**Finding the strain along [100] under uniaxial stress that gives Na2NiO2 (Immm) a chosen mean nearest-neighbour distance**

Question: at which strain along [100] under uniaxial stress does the mean nearest-neighbour distance of Na2NiO2 (Immm) reach 2.0520 Å, within 0.0009 Å? Calculations with PET-MAD-S 1.6 in UPET answer it. Runs are possible only at the following settings: 0, +1, +2 and +3 %.

At +3 % the first run gives 2.0650 Å. The result so far is too high. As stretching a crystal usually moves its atoms apart, the search moves to +2 %, which yields 2.0586 Å.

A straight line through the last two runs reaches the target at about +1.0 %. The nearest available setting is +1 %, which gives 2.0523 Å. The target 2.0520 Å is met within the tolerance, and the search ends.